Which of 15 crystals that contain ruthenium has an elastic constant C13 of 163 GPa, within 3 GPa? Calculations in VASP with PBEsol answer this, one candidate after another.

For each candidate, earlier calculations provide the formation energy. The table collects these values.

```
candidate            formation energy (eV/atom)
NiIrRu2 (P-6m2)                          0.0761
HfNiRuSi2 (I-4m2)                       -0.7753
TiAlNiRu (P4mm)                         -0.6676
RuMo (WC type)                           0.0681
NiRu2 (P-62m)                            0.1109
LiRuP (P-62m)                           -0.6459
LaGaRu (P4/nmm)                         -0.5127
Ti2RuC (P6_3/mmc)                       -0.6104
Ru3Si2 (P-3m1)                          -0.3461
Co2RuSi3 (P4/mmm)                       -0.5782
Ru2Si (P-62m)                           -0.3281
Ir3Ru3W2 (P-6m2)                        -0.2832
NiRu2Si2Ge (P4/mmm)                     -0.4630
NiPtRu2 (P-6m2)                          0.1584
Ru4Si3Ge (R3)                           -0.5959
```

Among crystals that contain ruthenium, a higher formation energy mostly goes with a higher elastic constant C13. Earlier results show this. We use it to choose the next candidate. The search begins with TiAlNiRu, which gives 125 GPa. Since the result is too low, the next candidate has a higher formation energy. It is Ru3Si2, whose formation energy is -0.3461 eV/atom. The calculation gives 167 GPa. This result is too high. A crystal with a lower formation energy is tried next. That is NiRu2Si2Ge, with a formation energy of -0.4630 eV/atom. It gives 160 GPa. The result lies within the tolerance. So this is the crystal sought.